This section looks at the volume per atom of MnGaFe2 (Heusler). We look for the biaxial strain in the (001) plane where it equals 11.118 Å³, within 0.010 Å³. All runs use PBEsol in VASP. The runs are limited to 0, +0.75, +1.5 and +2.25 %.

At +1.5 %, the first run gives 11.200 Å³. It is known that stretching a crystal usually gives it more volume. The current value is too high, so the next setting was +0.75 %. This run gave 11.113 Å³.

So the target of 11.118 Å³ is met within the tolerance. It took two runs. By interpolation between the runs, the exact target of 11.118 Å³ lies at about +0.793 %.